### A search over the thickness of a film with (100) faces for a target ionisation energy of SiO2 (rutile)

At which thickness of a film with (100) faces does SiO2 (rutile) attain an ionisation energy of 9.153 eV within 0.010 eV? I address this question with r2SCAN in VASP. For this question I was limited to 4.2, 6.3, 8.4 and 10.5 Å.

My first run, at 4.2 Å, gives 9.309 eV.

I began at an extreme of the setting range and obtained a value above the target. That left settings on one side only, and I continued with 6.3 Å, which yielded 9.148 eV.

This matches the target of 9.153 eV within the tolerance, so I stopped the search after two runs.